This entry records a search among 10 films that contain oxygen for one with an ionisation energy of 4.9 eV, within 0.1 eV. Candidates are calculated one after another with PBE+D3, using CP2K. These calculations start from structures that had already been relaxed with PBEsol. Each candidate's band gap is already known from earlier work and is given in the table below.

```
candidate      crystal structure    film  band gap (eV)
LiAlO2(001)             P4_12_12   9.4 Å            3.9
CdSO4(100)                Pmn2_1   6.5 Å            3.1
LaAlO3(11-20)               R-3c   8.0 Å            3.8
Cu2O(111)                  Pn-3m   7.3 Å            0.6
SiO2(100)               I4_1/amd   7.0 Å            4.4
LaGaO3(001)                 Pnma  11.0 Å            2.5
SrCa3O4(010)                C2/m   8.6 Å            2.0
CdSnO3(0001)                 R-3  20.0 Å            1.4
LaBiSe2O(100)             P4/nmm   8.2 Å            0.7
Mg5Zn2O7(100)               C2/m   9.4 Å            2.0
```

The choice is guided by earlier results for films that contain oxygen: in these, the ionisation energy is mostly higher where the band gap is larger. The first candidate is LaGaO3(001), with an ionisation energy of 6.1 eV. The value is above the target. The next candidate has a smaller band gap: CdSnO3(0001), at 1.4 eV, which gives 6.5 eV. The result for CdSnO3(0001) moved away from the target, against the rule of thumb, so the band gap is not all that counts. As the result is too high, the search moves to a smaller band gap, choosing Cu2O(111) (0.6 eV). This gives 4.9 eV. This is the crystal being sought, so the search ends here.